# Finding the pressure that gives Al2O3 (R-3c) the minimum direct gap we want

We want the pressure at which the minimum direct gap of Al2O3 (R-3c) reaches 7.99 eV, within 0.02 eV, and we find it with HSE06 calculations in VASP 6.6.1. We take the crystal structures as relaxed beforehand with PBEsol, and compute everything here on top of them. Here the calculations cover 0, 2, 4 and 6 GPa and no other settings.

We begin with 0 GPa, which gives 7.85 eV. Starting at an end of the range, we get a value that is too low. That leaves one direction to search in. 4 GPa comes next and gives 8.05 eV. If we draw a straight line through the last two points, it reaches the target near 2.8 GPa. We run the closest available setting, 2 GPa, and get 7.95 eV. Between 2 GPa and 4 GPa there is no other setting, and the target of 7.99 eV lies between their results. Neither is within the tolerance, so we report the closer one, 2 GPa, with 7.95 eV. Linear interpolation puts the target at about 2.8 GPa.